### Which pressure gives BaTiO3 (R3m) the band gap we want?

I want the band gap of BaTiO3 (R3m) to come to 2.304 eV, within 0.030 eV, and I search for the pressure that achieves this with PBEsol calculations in FLEUR. All calculations start from structures relaxed with another method, PBE. Keep in mind that the calculations cover just 0, 5, 10 and 15 GPa. Values in between were not computed.

My first run, at 15 GPa, gives 1.908 eV. My first run already used a setting at one end of the range, and its value came out too low. That leaves only settings on one side, so I try 10 GPa next. It gives 2.080 eV.

According to a linear estimate from the last two runs, about 3.5 GPa should hit the target. The nearest available choice is 5 GPa. It yields 2.299 eV. The result lies within the tolerance, so I am done after three runs.